A worked search through crystals of space group I-4m2 for a given maximum zone-centre phonon frequency without LO shift

The question is which of 12 crystals of space group I-4m2 has a maximum zone-centre phonon frequency without LO shift of 519.75 cm⁻¹, within 30.00 cm⁻¹. It is answered by calculating the maximum zone-centre phonon frequency without LO shift of the candidates one by one, with MACE-MPA-0 in MACE. For each candidate, the mean nearest-neighbour distance has been calculated before. The values are as follows.

<table>
<tr><th>candidate</th><th>mean nearest-neighbour distance (Å)</th></tr>
<tr><td>ErCoAgB2</td><td>2.172</td></tr>
<tr><td>SrMnCoAs2</td><td>2.556</td></tr>
<tr><td>Cu2AgIr</td><td>2.658</td></tr>
<tr><td>Al2InP3</td><td>2.422</td></tr>
<tr><td>Li2LaNdO4</td><td>2.344</td></tr>
<tr><td>Li2NiAuO4</td><td>2.070</td></tr>
<tr><td>GaIn2As2P</td><td>2.554</td></tr>
<tr><td>AlIn2Sb2P</td><td>2.646</td></tr>
<tr><td>Na2LaNdO4</td><td>2.423</td></tr>
<tr><td>TaSi2BiO8</td><td>1.754</td></tr>
<tr><td>LuScNb2O8</td><td>1.919</td></tr>
<tr><td>K2LaNdO4</td><td>2.425</td></tr>
</table>

Earlier results for crystals of space group I-4m2 show that those with a larger mean nearest-neighbour distance mostly have a lower maximum zone-centre phonon frequency without LO shift. This is used to guide the choice of the next candidate.

To begin with, the maximum zone-centre phonon frequency without LO shift of GaIn2As2P is calculated. It is 305.05 cm⁻¹.

A smaller mean nearest-neighbour distance should bring the value up, so Li2LaNdO4 is chosen, with 2.344 Å. Its result is 442.74 cm⁻¹.

A linear estimate from the last two results gives a mean nearest-neighbour distance of about 2.227 Å for the target. Among those left, ErCoAgB2 is nearest with 2.172 Å. It gives 519.59 cm⁻¹.

Since the result is close enough to the target, 519.75 cm⁻¹, this crystal is taken as the answer.